# Locating the biaxial strain in the (0001) plane at which W2Mo2Se7S (P3m1) attains a prescribed band gap

We ask what biaxial strain in the (0001) plane brings the band gap of W2Mo2Se7S (P3m1) to 0.266 eV, allowing a deviation of 0.010 eV. The answer is sought through calculations with LDA in GPAW 26.7.0. The crystal structures used here had been relaxed beforehand with r2SCAN+rVV10. The calculations, however, can be carried out only at the settings 0, +0.5, +1 and +1.5 %, and the answer must therefore be sought among these values.

Starting at 0 %, one obtains 0.538 eV. The search began at an end of the available settings, where the result proved too high. With every remaining option on the opposite side, the natural next step was +1 %, and it produced 0.355 eV. Taking the last two results as lying on a straight line gives an estimate of about +1.49 % for the target. The closest setting available is +1.5 %, where the calculation gives 0.269 eV. The value is within the tolerance, so the search stops at this point.